## Density of SnSeS (P6_3mc) as a function of biaxial strain in the (0001) plane

We want the biaxial strain in the (0001) plane that brings the density of SnSeS (P6_3mc) to 5.08 g/cm³. A deviation of up to 0.01 g/cm³ is accepted. The runs use rev-vdW-DF2, in VASP 6.6.1. Bear in mind that the runs are limited to 0, +1, +2 and +3 %.

We start at +3 %. The result is 4.97 g/cm³.
The current value is too low. It is known that stretching a crystal usually lowers its density. This points towards +2 %, which gives 5.02 g/cm³.
From the last two runs, a linear estimate gives roughly +0.8 %. The closest setting we can use is +1 %. There the value is 5.07 g/cm³.
That lies within the tolerance. The search is complete after three runs.